**Searching crystals that contain caesium for a target minimum direct gap**

Among 12 crystals that contain caesium, we look for one with a minimum direct gap of 2.437 eV, to within 0.300 eV. Candidates are calculated one after another with GLLB-SC in GPAW 26.7.0. Before these calculations, all structures were relaxed with a different method, PBE.

The following table gives the known mean atomic mass for every candidate.

```
candidate                   mean atomic mass (u)
CsPbI3 (I4/mcm)                           144.16
CsCu2I3 (Cmcm)                            106.78
Cs2NaYCl6 (Fm-3m)                          59.04
Cs2PbCl6 (Fm-3m)                           76.19
CsTlCl3 (Fm-3m)                            88.73
Cs2LiYCl6 (Fm-3m)                          57.44
CsPbCl3 (cubic perovskite)                 89.29
CsBe2BO3F2 (R32)                           27.53
CsTlBrF2 (Imm2)                            91.04
Cs2PtBr6 (Fm-3m)                          104.48
Cs2SnCl6 (Fm-3m)                           66.36
Cs2SnPbBr6 (P4/mmm)                       107.12
```

Among crystals that contain caesium, a higher mean atomic mass mostly goes with a smaller minimum direct gap, as earlier results show. The search uses this to pick candidates.

Starting with Cs2PbCl6, the minimum direct gap comes out as 3.098 eV. The value exceeds the target. A crystal with a higher mean atomic mass is next, CsTlCl3 with 88.73 u, and it gives 2.246 eV. That meets the tolerance. The search ends here after two runs.